Which of 13 crystals of space group R3m has a volume per atom of 30.8 Å³, within 0.8 Å³? The volume per atom is calculated with PET-OMAD-S+D3(BJ) in UPET 0.3.1, one candidate at a time.

Known mean atomic mass of the candidates:

```
candidate   mean atomic mass (u)
YSc2GaN4                   38.07
Ga5In2P7                   56.79
TiSiC2                     24.99
YAl2InN4                   39.21
ZnSiN2                     30.37
Al4In3As6N                 65.42
Mg3CdSe3S                  56.79
AlBAsN                     31.68
BiSbSe3                   113.53
BiSbS3                     85.38
InAlSb2                    96.33
TiSi3C4                    22.52
BiSbTe3                   142.71
```

Within crystals of space group R3m, earlier results show mean atomic mass and volume per atom mostly rising together, a higher mean atomic mass with a larger volume per atom. This guides the search. First candidate: YSc2GaN4. Its volume per atom comes out as 11.2 Å³. The result lies below the target, so BiSbTe3 is tried next, as its mean atomic mass is higher (142.71 u). It gives 30.5 Å³. The result is within the tolerance. This crystal is the one sought, found after two runs.